At which biaxial strain in the (100) plane does the mean nearest-neighbour distance of Ba2ZnN2 (I4/mmm) reach 2.117 Å, within 0.002 Å? We answer this with calculations using PBEsol in VASP. Only the following settings can be used in a run: -3, -2, -1 and 0 %.

We start at 0 %. The result is 2.130 Å. The next run uses -2 % and gives 2.101 Å. This choice follows from two facts: the value so far is too high, and stretching a crystal usually moves its atoms apart. The linear estimate from the last two runs is about -0.9 %. At -1 %, the nearest available setting, the result is 2.116 Å. The value is close enough to the target of 2.117 Å, so no further run is needed.